**Required thickness of a film with (10-10) faces for a given minimum direct gap of Sr2MgH6 (P-3m1)**

This memo records a search for the thickness of a film with (10-10) faces at which Sr2MgH6 (P-3m1) reaches a minimum direct gap of 1.61 eV, give or take 0.01 eV. All runs use PBEsol in VASP 6.6.1. I can run the calculation at 4.7, 9.4, 14.1 and 18.7 Å and at no other setting.

The first run, at 9.4 Å, gives 1.53 eV. This is below the target, but one run alone does not show the trend. The second run, at 18.7 Å, gives 1.64 eV. The target lies between the results at 9.4 Å and 18.7 Å, so I ran 14.1 Å next. It gives 1.61 eV. That is within tolerance, so I stopped there.

All runs from the steps above appear below in chronological order.

| thickness (Å) | minimum direct gap (eV) |
|---|---|
| 9.4 | 1.53 |
| 18.7 | 1.64 |
| 14.1 | 1.61 |